At which share of I replaced by Br does Zn2PI (P3m1) have a lattice parameter c of 6.98 Å, to within 0.02 Å? Calculations with r2SCAN in VASP 6.6.1 are used to answer this. At present, the calculations can be carried out at 0, 33.3, 66.7 and 100 % only.

A first run at 33.3 % comes out at 7.29 Å. The result lies above the target. To find out which way to move, a second run is made at 66.7 %, giving 7.16 Å. Going further in the same direction, the run at 100 % gives 6.99 Å. Here the result falls within the tolerance around the target 6.98 Å, and the search ends.